### ZnS (R3m): the strain along [0001] under uniaxial stress required for a given transverse strain

Calculations with PET-OMat-S in UPET 0.3.1 were used to find the strain along [0001] under uniaxial stress at which ZnS (R3m) has a transverse strain of -0.316 %, within 0.030 %. No runs can be made at settings other than -1.5, -0.75, +0.75 and +1.5 %.

At +0.75 %, the first run gave -0.167 %.

Because the result so far was too high and a crystal that is stretched in one direction usually shrinks across it, +1.5 % was chosen next. It gave -0.325 %.

The tolerance is met by this value, so the search was concluded.